# A crystal with the wanted mean nearest-neighbour distance among crystals that contain tellurium

The task here is to pick out, from 11 crystals that contain tellurium, one with a mean nearest-neighbour distance of 3.240 Å to within 0.020 Å. The mean nearest-neighbour distance is calculated one crystal after another, using PBE in SIESTA.

The candidates, with their mean atomic mass, which is known already:

```
candidate    structure  mean atomic mass (u)
Mg5TeSe3S         Imm2                    52
CsYCdTe2Se        Cmcm                   111
CdHgTeSe          Pmm2                   130
SnPbTe2           R-3m                   145
CdHg2Te2S         P3m1                   133
Zn4SnTe4Se        P4mm                    97
Mg8TeSeS6           Cm                    37
InBiTeS2          Imm2                   103
Ga2HgTe4           I-4                   121
HgZnTe2          P-4m2                   130
Mg3CdCu2Te6         Pm                    90
```

Past results on crystals that contain tellurium point one way. A higher mean atomic mass usually comes with a larger mean nearest-neighbour distance, and that helps decide what to try.

The first run is for Ga2HgTe4: 2.719 Å.

Too low. Going to a higher mean atomic mass, I picked CdHg2Te2S (133 u), which gives 2.749 Å.

The result is below the target, so the next candidate should have a higher mean atomic mass. SnPbTe2 has 145 u and comes out at 3.243 Å.

SnPbTe2 meets the target of 3.240 Å with 3.243 Å, after three runs.